Screening crystals that contain tin for density

Which of 10 crystals that contain tin has a density of 5.58 g/cm³, to within 0.20 g/cm³? The density is obtained candidate by candidate from PBEsol calculations in GPAW.

The table below lists the candidates together with their known mean atomic mass.

| candidate | mean atomic mass (u) |
|---|---|
| W3SnC (Pm-3m) | 136.45 |
| ZnSn3O4 (Pm-3m) | 60.69 |
| CoCuSn (P6_3/mmc) | 80.40 |
| GeSn2Pb5 (P3m1) | 168.26 |
| SnPbAs2 (R3m) | 118.94 |
| Ni3Sn4 (C2/m) | 92.99 |
| SnSiO4 (P-4m2) | 35.13 |
| Si3Ge3SnC (Pm) | 54.11 |
| LiPd2Sn (Heusler) | 84.62 |
| Ge5Sn2S7 (C2/m) | 58.93 |

In earlier work on crystals that contain tin, crystals with a higher mean atomic mass were mostly found to have a higher density. The search uses this tendency to select candidates. For the first candidate, W3SnC, the calculation gives 15.46 g/cm³. A result above the target calls for a crystal with a lower mean atomic mass. The next candidate, SnSiO4 (35.13 u), gives 5.57 g/cm³. With its result inside the tolerance, this crystal is the one sought, and no further candidates are examined.